Using SCAN in VASP, we look for the biaxial strain in the (001) plane that brings the effective hole mass of MgCl2 (rutile) to 1.40 mₑ, with a tolerance of 0.01 mₑ. The available settings are limited to -2, -1, 0, +1 and +2 %.

Our first try is at +1 %, which gives 1.50 mₑ. Too high so far. To see which way the value moves, we make a second run at 0 %, which gives 1.46 mₑ. We are heading in the right direction, just not far enough yet. At -1 % the result is 1.42 mₑ. Still short of the target, though closer. Going further, to -2 %, we obtain 1.40 mₑ. That does it: -2 % gives 1.40 mₑ, close enough to the target of 1.40 mₑ. In all, we made four runs.